At what share of Ga replaced by Al does the longitudinal speed of sound of Ga4BiSb3 (Pmm2) reach 4.24 km/s, within 0.03 km/s? Calculations with PET-MAD-S 1.6 in UPET answer this. Calculations can be done for 0, 25, 50, 75 and 100 % and for no other setting.

A first calculation at 50 % gives 3.96 km/s. The value is too low. One run cannot tell the direction. We try 75 % next and get 4.09 km/s. The last step went the right way, but not far enough. We go further, to 100 %, and get 4.25 km/s. This is within the tolerance. The search ends. For exactly 4.24 km/s, interpolation suggests about 98.4 %.